# A search for a given bulk modulus among crystals that contain silver

Using CP2K with rev-vdW-DF2, candidates from 10 crystals that contain silver are calculated one by one until the bulk modulus matches 44.88 GPa within 4.00 GPa.

Known from earlier calculations, the formation energy of each candidate is given in the following table.

```
candidate,formation energy (eV/atom)
Ag3Au (Cu3Au type),-0.05
AgPt3 (Cu3Au type),0.05
Li2AlAg (F-43m),-0.26
Ag2PbBiI (P3m1),-0.05
Ag3Au (P4/mmm),-0.03
Mg2ZnAg (Heusler),-0.14
Ag2PbSbI (P3m1),-0.13
Ag3Pt (Cu3Au type),0.02
Li2InAg (F-43m),-0.28
ScAg (CsCl type),-0.29
```

The choice is guided by earlier results for crystals that contain silver, where a higher bulk modulus is mostly found together with a higher formation energy.

We start with Ag3Au (Cu3Au type). Its bulk modulus comes out as 114.65 GPa. With the value above the target, Mg2ZnAg is chosen for its lower formation energy of −0.14 eV/atom. It yields 56.57 GPa. That is too high, so the next candidate should have a lower formation energy: Li2AlAg, with −0.26 eV/atom. It gives 50.07 GPa. The result is too high, so the search moves to a lower formation energy. For Li2InAg, with −0.28 eV/atom, the value is 45.23 GPa. The search among the candidates therefore ends with this crystal, whose result lies within the tolerance.